We sought to identify which of 12 crystals of three elements has a density of states near the Fermi level of 0.126 states/eV per atom, to within 0.020 states/eV per atom, by calculating the density of states near the Fermi level of one candidate at a time with vdW-DF in SIESTA 5.4.2. The structures were not relaxed in this step but had already been optimised with PBE+D3(BJ). The mean atomic mass, which is already known for every candidate, is listed below.

```
candidate	mean atomic mass (u)
GaHgTe2 (P-6m2)	131
Fe4TeS3 (P4mm)	56
Ti3Te4Se2 (P3m1)	90
ReWS4 (R3m)	83
Hf2VSe6 (C2/m)	98
NbSeS (R3m)	68
GaTlTe2 (P-6m2)	132
HfWS4 (R3m)	82
CuSnO2 (P4mm)	54
TaWS4 (R3m)	82
ZrReS4 (P-6m2)	68
YNbSe4 (P2/m)	83
```

The selection relied on a trend seen in earlier results for crystals of three elements, in which a higher mean atomic mass usually accompanies a lower density of states near the Fermi level.

The search started with Hf2VSe6, yielding 0.514 states/eV per atom. With the result above the target, the search moved to GaTlTe2, whose mean atomic mass is higher at 132 u, and obtained 0.096 states/eV per atom. Fitting a straight line to the last two results suggests a mean atomic mass of roughly 130 u. GaHgTe2, at 131 u, is the closest of the candidates left and gave 0.120 states/eV per atom. As the value lies within the tolerance, this is the crystal sought, found after three runs.